At which biaxial strain in the (001) plane does the maximum zone-centre phonon frequency without LO shift of Mg2SiO4 (spinel) come to 830.60 cm⁻¹, within 2.00 cm⁻¹? Calculations with PBEsol, run in VASP, are used to answer this. Calculations are possible at -1.6, -0.8, 0, +0.8 and +1.6 % and at no other setting.

At 0 %, the first result is 810.29 cm⁻¹. The result falls short of the target. To learn the direction, a second run is made at -1.6 %. It gives 831.43 cm⁻¹. This result lies within the tolerance, so no further runs are needed. Total: two runs. Interpolation between runs puts exactly 830.60 cm⁻¹ at about -1.537 %.